The aim is to identify, among 10 crystals that contain lithium, a crystal whose band gap is 1.2 eV within 0.2 eV. Calculations with HSE06@PBE in GPAW are performed on one candidate at a time. Structural relaxation preceded these calculations and was performed with PBEsol. The table below gives the mean atomic mass, known in advance, for every candidate.

| candidate | structure | mean atomic mass (u) |
|---|---|---|
| Li2TaNbO6 | C2/c | 38.4 |
| KLiI2 | P4/mmm | 75.0 |
| BaLiAs | P6_3/mmc | 73.1 |
| RbLiNb2O6 | R32 | 37.4 |
| LiAg3C2O6 | P1 | 37.5 |
| Sr2Li2TeC | Pmn2_1 | 54.8 |
| LiInPI | R3m | 69.9 |
| Na2LiF3 | Immm | 18.3 |
| LiH2IO | Cmcm | 30.4 |
| Li2Ga2S3O | Pc | 33.2 |

Prior results for crystals that contain lithium suggest that the band gap is mostly smaller where the mean atomic mass is higher, and the search makes use of this relation. The first candidate is RbLiNb2O6, and its band gap comes out at 3.6 eV. The value lies above the target. The next candidate is therefore LiInPI, with a higher mean atomic mass of 69.9 u, and its calculation yields 1.3 eV. With this value the search is complete, as this crystal meets the requirement.